The target is a mean nearest-neighbour distance of 2.2037 Å for Mg2ZnCdO4 (P4/mmm), to within 0.0030 Å. Runs with PBE in CP2K at different values of the pressure are used to locate it. We were able to run the calculations at 0, 3, 6 and 12 GPa, and at no other settings.

At 0 GPa, the starting point, the result is 2.2336 Å.

Because pressure usually brings the atoms closer together, a result that is too high tells us which side of the range to try next. We therefore choose 6 GPa and obtain 2.2052 Å.

The result is close enough to the target of 2.2037 Å, and the search stops after two runs.